The task is to find, among 13 crystals of space group R3c, a crystal with a band gap of 4.759 eV, give or take 0.300 eV. We compute the candidates one by one with HSE06 in VASP. The structures were relaxed beforehand with PBE. We already have the mean atomic mass for each crystal, listed below.

| candidate | mean atomic mass (u) |
|---|---|
| ZrFeO3 | 39 |
| LaScO3 | 46 |
| GaBiO3 | 65 |
| CrAlO3 | 25 |
| ScAlO3 | 24 |
| ScGaO3 | 33 |
| KHgBr3 | 96 |
| TaAgO3 | 67 |
| ZrMnO3 | 39 |
| RuBiO3 | 72 |
| ScInO3 | 42 |
| MgZrO3 | 33 |
| MgRuO3 | 35 |

Earlier results show a trend for crystals of space group R3c. A higher mean atomic mass usually comes with a smaller band gap. We choose candidates with this in mind.

We start with MgRuO3, which gives 0.000 eV. Too low. Next is ScAlO3, whose mean atomic mass is lower, at 24 u. The result is 6.617 eV. From the last two results, a straight line gives about 27 u for the mean atomic mass. We take CrAlO3 (25 u) and get 4.604 eV. CrAlO3 meets the target with 4.604 eV. The search took three runs.